At which strain along [001] under uniaxial stress does the transverse strain of Al2Au (antifluorite) come to 0.6 %, within 0.1 %? We determine this with PBEsol in GPAW. Only the settings -1.5, -0.75, +0.75 and +1.5 % are open to calculation.

Our first run uses +1.5 % and returns -0.6 %. The current result is too low. It is known that a crystal that is stretched in one direction usually shrinks across it. The search accordingly steps to +0.75 %, where the value becomes -0.3 %.

A straight line through the last two runs reaches the target at about -1.50 %. The nearest available setting is -1.5 %, and it gives 0.6 %. This lies within the tolerance of the target, so the search ends.

The following table summarises all of these runs in the sequence in which they are carried out.

\begin{tabular}{lr}
\hline
strain (\%) & transverse strain (\%) \\
\hline
1.5 & -0.6 \\
0.75 & -0.3 \\
-1.5 & 0.6 \\
\hline
\end{tabular}